I used HSE06 in the unnamed code to find which of 9 crystals of space group P4/mmm reaches a maximum atomic spin moment of 3.540 μB. The tolerance was 0.090 μB, and each run covered one candidate. The structures were not relaxed with the method used here. That step was done with PBEsol.

Earlier calculations give the density of states near the Fermi level of each candidate. Here they are:

| candidate | DOS within 0.2 eV of the Fermi level (states/eV per atom) |
|---|---|
| Gd4BiSbS4 | 0.388 |
| Sc2AlCo | 0.348 |
| Mn4Co3Pd | 0.547 |
| MnAl | 0.484 |
| Mn4Co3Ni | 0.502 |
| Mn4Co3Pt | 0.536 |
| Sc2InCo | 0.328 |
| FeNiPd2 | 0.484 |
| Sc2GaCo | 0.327 |

Among crystals of space group P4/mmm, a higher density of states near the Fermi level mostly goes with a larger maximum atomic spin moment. That is what earlier results show. It guided my choice here.

1. I started with Mn4Co3Pt, which gives 3.815 μB.
2. The value is too high. Next came Mn4Co3Ni, with a lower density of states near the Fermi level of 0.502 states/eV per atom. That gives 3.656 μB.
3. That is too high. So the next candidate has a lower density of states near the Fermi level: MnAl, at 0.484 states/eV per atom. It gives 3.494 μB.

That settles it, after three runs in total.